### Matching a target formation energy within a set of crystals of space group Pmn2_1

The task: find, among 15 crystals of space group Pmn2_1, one with a formation energy of -2.226 eV/atom, to within 0.100 eV/atom. Each candidate is calculated separately with PBEsol in the unnamed plane-wave code. We already know the mean nearest-neighbour distance of every candidate from earlier calculations. Here they are.

```
candidate  mean nearest-neighbour distance (Å)
Ga2PN                                   2.0550
NiPdGe2                                 2.4048
B2PN                                    1.6727
ZnCu2SiS4                               2.1946
CuSnSb                                  2.5698
ScTaO4                                  1.9076
ZrTiSn2                                 2.7975
GaInS2                                  2.3833
Pt2SiGe                                 2.4579
Ni4SiGe                                 2.3227
MnCo2WP2                                2.2592
TaWO4                                   1.9859
NbCrO4                                  1.9127
HfTiN                                   2.1228
TiVO4                                   1.8576
```

We use a trend from earlier results. In crystals of space group Pmn2_1, the formation energy is mostly higher when the mean nearest-neighbour distance is larger.

First candidate: Pt2SiGe. Result: -0.617 eV/atom. Above the target. Next candidate: TaWO4, with a smaller mean nearest-neighbour distance of 1.9859 Å. Result: -2.278 eV/atom. This is the crystal we wanted. It took two runs.